The 12 crystals that contain hafnium are searched for a heat capacity at 300 K of 18.7 J/(K·mol of atoms), within 0.3 J/(K·mol of atoms), by calculating one candidate at a time with PET-OMAD-S in UPET.

Earlier calculations provide the mean nearest-neighbour distance of every candidate, listed below.

| candidate | mean nearest-neighbour distance (Å) |
|---|---|
| HfTi3N4 (Pm-3m) | 2.15 |
| Hf2TiN3 (I4/mmm) | 2.16 |
| Zr2HfC3 (I4/mmm) | 2.32 |
| Hf2TiB6 (R-3m) | 1.99 |
| Ba2HfO4 (I4/mmm) | 2.24 |
| HfNb3C4 (Pm-3m) | 2.24 |
| HfTi2CN2 (I4/mmm) | 2.11 |
| ZrHf2C2N (I4mm) | 2.28 |
| HfTeS (F-43m) | 2.64 |
| Hf4Ni4Ge3Sn (P-43m) | 2.52 |
| Hf4SiGe3S4 (I-42m) | 2.61 |
| HfNb3B8 (P6/mmm) | 2.00 |

The choice is guided by earlier results for crystals that contain hafnium: where the mean nearest-neighbour distance is larger, the heat capacity at 300 K is mostly higher as well.

First candidate: Zr2HfC3, giving 19.2 J/(K·mol of atoms). Too high. Next is ZrHf2C2N, whose mean nearest-neighbour distance is smaller at 2.28 Å, giving 19.3 J/(K·mol of atoms). The result for ZrHf2C2N goes the wrong way, showing that mean nearest-neighbour distance is not all that counts. The search continues. To bring the value down, Ba2HfO4 with a smaller mean nearest-neighbour distance (2.24 Å) is calculated next: 21.9 J/(K·mol of atoms). Ba2HfO4 moved the result away from the target, so the mean nearest-neighbour distance is not the only factor. The search continues. To bring the value down, HfNb3B8 with a smaller mean nearest-neighbour distance (2.00 Å) is calculated next: 16.7 J/(K·mol of atoms). A straight line through the last two results puts the target at a mean nearest-neighbour distance of about 2.09 Å. Of those left, HfTi2CN2 comes nearest (2.11 Å) and gives 18.9 J/(K·mol of atoms). This crystal meets the target 18.7 J/(K·mol of atoms) within the tolerance and ends the search after five runs.